For AlGa2P3 (P3m1), the task is to find the biaxial strain in the (11-20) plane at which the mean nearest-neighbour distance comes to 2.3845 Å, give or take 0.0010 Å. The runs were done with MACE-MPA-0 in MACE. One thing to be aware of is that the setting cannot be varied freely. Runs are possible at -1, -0.5, 0, +0.5 and +1 % and at no other values.

The first run, at 0 %, gives 2.3805 Å. The current result is too low, and stretching a crystal usually moves its atoms apart. Putting those two together, the next setting to try was +0.5 %. It gave 2.3851 Å. That is within the tolerance, so the search stops here.